I searched 11 crystals that contain phosphorus for a band gap of 0.700 eV within 0.060 eV. The band gap of each candidate was computed individually with PBE in GPAW 26.7.0. The geometry of each crystal comes from a prior relaxation with r2SCAN. For all candidates the mean atomic mass is known beforehand, as shown here.

```
candidate  structure  mean atomic mass (u)
Ga6Sb5P           Cm                  88.2
AlIn2PN2       I-4m2                  52.6
AlGa2PN2       I-4m2                  37.6
CaPd2P2       I4/mmm                  63.0
In6Sb2P3N       P3m1                  86.6
InP         wurtzite                  72.9
Al2AsP            Pm                  40.0
AlGa3P2N2         Cm                  40.8
AlInPO5           P1                  31.6
Al6Sb2P3N       P3m1                  42.7
Ga3Sb2P         Imm2                  80.6
```

Among crystals that contain phosphorus, a higher mean atomic mass has mostly gone with a smaller band gap in earlier results. This guided the choice of candidates.

I began with Ga6Sb5P, which gave 0.000 eV.

With the result too low, a lower mean atomic mass was called for, and InP (72.9 u) came next, giving 0.666 eV.

Its value matches the target of 0.700 eV within the tolerance, so this is the crystal I was looking for.